### Finding the biaxial strain in the (010) plane at which AlIn2SbAs2 (Imm2) reaches a target density

This section asks which biaxial strain in the (010) plane gives AlIn2SbAs2 (Imm2) a density of 4.976 g/cm³, within 0.020 g/cm³, and answers it with PBEsol calculations in VASP 6.6.1. Calculations can be done at -2.4, -1.2, 0, +1.2 and +2.4 % and at no other setting.

Starting at 0 %, the result is 5.140 g/cm³. It is known that stretching a crystal usually lowers its density. With the current value too high, the search continues at +1.2 %, which yields 5.059 g/cm³.

A straight line through the last two runs reaches the target at about +2.4 %. The nearest setting available is +2.4 %, which gives 4.978 g/cm³. This is within the tolerance, and the search ends.